Target: an ionisation energy of 5.8 eV, within 0.1 eV, among 12 films that contain tellurium. Calculations are PBE in GPAW, one candidate per run.

From earlier calculations I already have the band gap of each candidate:

```
candidate        crystal structure                    film  band gap (eV)
ZnCdTe2(11-20)                 R3m                   4.5 Å            2.1
MgTe(11-20)               wurtzite                   6.9 Å            2.7
Ba2Te3(110)                 I4_1md                   7.0 Å            0.7
Cd3TeSeS(100)                 Imm2                   4.4 Å            1.6
Pb3TeSe2(100)                 Immm                   9.6 Å            0.8
HgCdTe2(11-20)                P3m1                   4.7 Å            1.9
CdHgTeS(11-20)                   –  8 Å, Te at the surface            0.8
Sn3Te2Se(11-20)              P-3m1                   4.5 Å            1.0
SrCdGeTe4(100)               P-42m                   4.2 Å            1.3
SnPb4Te4Se(100)               Imm2                   9.1 Å            0.7
Sb4Te5Se(010)                   Cm                   8.5 Å            0.9
GaAuTeS(11-20)                 R3m                   4.3 Å            1.8
```

From what I have seen before for films that contain tellurium, the band gap and the ionisation energy tend to rise together. I pick candidates on that basis.

First run: SrCdGeTe4(100), with an ionisation energy of 5.3 eV. Too low. I moved to HgCdTe2(11-20), whose band gap is larger (1.9 eV), and got 5.4 eV. Below target. Next candidate: MgTe(11-20), band gap 2.7 eV, which is larger. It gives 5.8 eV. That matches 5.8 eV within tolerance, so I have my crystal.